**Searching over the biaxial strain in the (001) plane for a wanted volume per atom of CrAlB3 (Cm)**

Which biaxial strain in the (001) plane gives CrAlB3 (Cm) a volume per atom of 8.65 Å³? A result within 0.02 Å³ counts as a hit. Runs are made with MACE-MPA-0 in MACE 0.3.16. The runs are limited to -3, -2, -1 and 0 %.

We start at −2 %. The result is 8.70 Å³.

The result so far is too high. We know that stretching a crystal usually gives it more volume. So the next run uses −3 %. It gives 8.58 Å³. Here the target of 8.65 Å³ lies between two neighbouring settings, −3 % and −2 %. Neither of their results is within the tolerance. Of the two, −2 % comes closest, at 8.70 Å³. Interpolating linearly, the target would be met at about −2.4 %.